The goal is to find the strain along [010] under uniaxial stress at which the density for SiGeN2O (Cm) comes to 3.70 g/cm³, within 0.01 g/cm³. I ran PBE calculations in VASP at several settings. Runs are limited to -1.5, 0, +1.5 and +3 %, and no other settings are available.

First run: 0 %, giving 3.67 g/cm³. The value so far is too low. Since stretching a crystal usually lowers its density, the next setting to try is -1.5 %, which gave 3.70 g/cm³. This one is inside the tolerance, which ends the search.